## Selecting from crystals of two elements by density

The task: find which of 14 crystals of two elements reaches a density of 5.7 g/cm³, within 0.3 g/cm³, calculating one candidate at a time with PBE+D4 in the unnamed code. The table lists the known mean atomic mass of every candidate.

```
candidate           mean atomic mass (u)
AlNi3 (Cu3Au type)                    51
NaB (rock salt)                       17
AlRu (CsCl type)                      64
GaN (wurtzite)                        42
InTe (rock salt)                     121
TiCo (CsCl type)                      53
AlN (wurtzite)                        20
HfN (rock salt)                       96
HfGe2 (Cmcm)                         108
WSi2 (P6_222)                         80
BaS (rock salt)                       85
InPd (CsCl type)                     111
BN (wurtzite)                         12
CO2 (I-42d)                           15
```

Among crystals of two elements, a higher mean atomic mass mostly goes with a higher density, according to earlier results. The search uses this.

Calculated first, AlNi3 gives 7.7 g/cm³. This is above the target. A candidate with a lower mean atomic mass should help, and NaB has one, at 17 u. Its result is 1.5 g/cm³. By a straight line through the last two points, the target lies at a mean atomic mass near 40 u. The closest candidate left, GaN at 42 u, yields 6.1 g/cm³. The value is too high, so AlN is tried next for its lower mean atomic mass of 20 u. It gives 3.3 g/cm³. Of all four runs, the one closest to the goal was that of GaN, at 6.1 g/cm³. By the results so far and the guiding rule, the crystal sought should have a mean atomic mass between 20 u and 42 u, yet no candidate still untried lies there, and the search ends.